For a set of 9 films that contain aluminium, a candidate with an ionisation energy of 5.228 eV, within 0.080 eV, was sought. The calculations were performed with SIESTA 5.4.2 and optB88-vdW, one candidate at a time. The crystal structures had been relaxed beforehand with PBEsol.

For each candidate, the band gap obtained in earlier calculations is summarized in the table below.

| candidate | crystal structure | film | band gap (eV) |
|---|---|---|---|
| AlInO3(11-20) | R3c | 5.2 Å | 1.669 |
| AlIn2As3(100) | I-4m2 | 4.2 Å | 1.634 |
| AlBiO3(11-20) | R3c | 10.7 Å | 2.138 |
| YAlO3(11-20) | R-3c | 7.9 Å | 4.070 |
| AlIn2Sb2N(11-20) | P3m1 | 8.3 Å | 0.245 |
| Al3GaO6(0001) | – | 9 Å, Ga at the surface | 4.060 |
| AlGa3In2N6(10-10) | P31m | 4.9 Å | 0.736 |
| AlBN2(010) | Cm | 6.7 Å | 2.070 |
| Sc3Al2N5(110) | I4/mmm | 4.3 Å | 1.311 |

The choice of the next candidate was based on earlier results for films that contain aluminium, according to which a larger band gap is mostly accompanied by a higher ionisation energy. For AlInO3(11-20), the first candidate, the ionisation energy was calculated as 6.680 eV. The result lay above the target. Accordingly, a candidate with a smaller band gap was selected, namely AlIn2Sb2N(11-20) (0.245 eV), which gave 4.753 eV. Fitting a straight line to the last two results pointed to a band gap of about 0.596 eV. Next was AlGa3In2N6(10-10), with 0.736 eV, the nearest available. Result: 5.262 eV. Since this result lies within the tolerance, the search was concluded with this crystal.